This workflow looks for the biaxial strain in the (001) plane that brings the volume per atom of ZrPbS (P4/nmm) to 20.00 Å³, allowing a deviation of 0.07 Å³, and answers the question with PET-OMAD-S calculations in UPET 0.3.1. Runs are possible only at the following settings: -4.5, -3, -1.5 and 0 %.

The search begins at 0 %, where the calculation gives 21.38 Å³. It is known that stretching a crystal usually gives it more volume. With the value so far too high, the workflow continues on the side this indicates and calculates -1.5 %, which yields 20.93 Å³. A straight line through the last two runs reaches the target at about -4.6 %. The nearest available setting is -4.5 %, which gives 20.02 Å³. With this, the target of 20.00 Å³ is met within the tolerance, and no further runs are needed.